This section searches 11 sheets that contain molybdenum for an in-plane Young's modulus of 120.1 N/m, with a tolerance of 0.8 N/m. The in-plane Young's modulus of each candidate is computed in turn with the unnamed code at the PBE level.

The table below lists the mean nearest-neighbour distance of each candidate, taken from earlier calculations.

\begin{tabular}{lr}
\hline
candidate & mean nearest-neighbour distance (Å) \\
\hline
MoSe2 & 2.5415 \\
NbMoS4 & 2.4324 \\
WMoTe4 & 2.7367 \\
W2MoTe3S3 & 2.5295 \\
WMo2Te3S3 & 2.5267 \\
Mo3Se2S4 & 2.4404 \\
Mo3SeS5 & 2.4260 \\
MoS2 & 2.4130 \\
WMoSe4 & 2.5432 \\
MoTeS & 2.5108 \\
Mo3Se5S & 2.4965 \\
\hline
\end{tabular}

Earlier results for sheets that contain molybdenum show that those with a larger mean nearest-neighbour distance mostly have a lower in-plane Young's modulus. This was used to guide the choice.

The first calculation is for NbMoS4 and gives 106.0 N/m.

The value is under the target. Next is MoS2, whose mean nearest-neighbour distance is smaller, at 2.4130 Å. The result is 123.8 N/m.

Too high a value calls for a larger mean nearest-neighbour distance. The next candidate, Mo3SeS5 with 2.4260 Å, gives 120.0 N/m.

Since the result agrees with 120.1 N/m, this crystal is the one that was looked for.